Which of 11 crystals of space group C2 had an effective electron mass of 1.50 mₑ, to within 0.04 mₑ, was determined by calculating one candidate at a time with PBEsol in GPAW. Earlier calculations had already given the band gap of every candidate. These values were as follows.

| candidate | band gap (eV) |
|---|---|
| Hf2Se3S | 1.613 |
| GeSeS | 1.646 |
| ZnIn2Te2Se2 | 0.594 |
| Al3In4As7 | 0.529 |
| AlGa3Ag4Te8 | 0.427 |
| Si3SO8 | 4.318 |
| ZrHfSn2Se8 | 0.842 |
| AuAsP2Se7 | 0.411 |
| HfSnSe2S2 | 0.984 |
| Li6HS2Br | 3.052 |
| Ge3Sn3N8 | 0.581 |

In earlier results for crystals of space group C2, those with a larger band gap had mostly shown a larger effective electron mass. The candidates were selected on this basis.

Calculation began with Al3In4As7, whose effective electron mass came out at 0.04 mₑ.

This was too low, so a crystal with a larger band gap came next: Si3SO8, with 4.318 eV. It gave 1.49 mₑ.

With this result, the crystal that had been sought was found after two runs.